Here the strain along [111] under uniaxial stress is varied until the uniaxial stress of GaP (zinc blende) lies within 0.30 GPa of -2.23 GPa. Every run uses PBE and the program SIESTA 5.4.2. Only the settings -2, -1, +1 and +2 % can be computed. Intermediate values are not available.

The first run, at -1 %, gives -1.37 GPa.

It is known that more stretching needs more tensile stress. With the present result too high, that points us towards -2 %, and the calculation there gives -2.98 GPa.

The target of -2.23 GPa lies between the results for -2 % and -1 %, which are neighbouring settings, but neither result is within the tolerance. The closer of the two is -2 %, with -2.98 GPa. A straight line between the two results reaches the target at about -1.5 %.